The question is at which biaxial strain in the (001) plane the density of Ti4Al4NiCu3 (Pm) reaches 5.165 g/cm³, within 0.010 g/cm³. Calculations with PET-OMat-S in UPET answer it. Runs are available only at -1.5, -0.75, 0, +0.75 and +1.5 %.

A first run is made at +1.5 %. The result is 5.110 g/cm³.

The result so far is too low. Since stretching a crystal usually lowers its density, the next setting is +0.75 %. It gives 5.165 g/cm³.

With this, the target is reached. Two runs were needed in total.